## Finding the biaxial strain in the (001) plane that gives SrMgF4 (Cmc2_1) the wanted volume per atom

Here the target is a volume per atom of 13.752 Å³ for SrMgF4 (Cmc2_1), within 0.030 Å³, and the quantity we vary is the biaxial strain in the (001) plane. Calculations are done with CHGNet 0.3.0 in the chgnet package. Keep in mind that calculations are available only at -2, -1, 0, +1 and +2 %, so the answer has to be one of these settings.

The calculation at +2 % comes out at 14.229 Å³.
So far the result is too high. Recall that stretching a crystal usually gives it more volume. Following that, we try +1 % next and obtain 14.085 Å³.
A linear estimate from the last two points puts the target near −1.3 %. We take the closest setting, −1 %, and obtain 13.803 Å³.
Not far enough yet. A run further along, at −2 %, yields 13.674 Å³.
The search ends without a match. The neighbouring settings −2 % and −1 % give results on either side of 13.752 Å³, and both fall outside the tolerance. Of the two, −1 % comes closest, at 13.803 Å³. Interpolating linearly between them puts the target at about −1.4 %.